The goal is a density of 4.792 g/cm³ for TeBr2 (rutile), with a tolerance of 0.040 g/cm³, and the setting we vary is the pressure. Each run is a rev-vdW-DF2 calculation in VASP. We can only run the calculation at a fixed set of settings, namely 0, 1, 2 and 4 GPa.

Starting at 1 GPa, the result is 4.246 g/cm³. The current value is too low. It is known that pressure raises the density. Following that, the next setting is 2 GPa, with a result of 4.473 g/cm³. If we draw a straight line through the last two runs, it reaches the target at about 3.4 GPa. The nearest setting we can use is 4 GPa, and that gives 4.819 g/cm³. This result is within the tolerance, which ends the search.